This entry searches 10 crystals of space group Cm that contain oxygen for a band gap of 2.40 eV, within 0.10 eV. Each candidate is calculated in turn with LDA in Quantum ESPRESSO 7.5. Before these calculations, each structure had been relaxed with r2SCAN. The mean atomic mass is available for all candidates before the search. The list follows.

```
candidate	mean atomic mass (u)
Hf2Si2SO7	46.4
Hf5SN5O	84.2
Si2Sn2SO7	36.5
TiVW2O8	49.5
ScAl2InO6	31.0
ZrSi4Ge2SnO16	30.1
HfTi3O8	37.5
ZrHfTi2O8	41.1
W3MoO12	52.5
Hf3VO8	59.5
```

Earlier data on crystals of space group Cm that contain oxygen link the mean atomic mass to the band gap. A higher mean atomic mass there mostly means a smaller band gap. This directs the search.

First candidate: Hf3VO8, with a band gap of 0.42 eV. This is too low. A crystal with a lower mean atomic mass is next: ScAl2InO6, with 31.0 u. It gives 2.36 eV. The crystal meets the target. No further candidates are needed.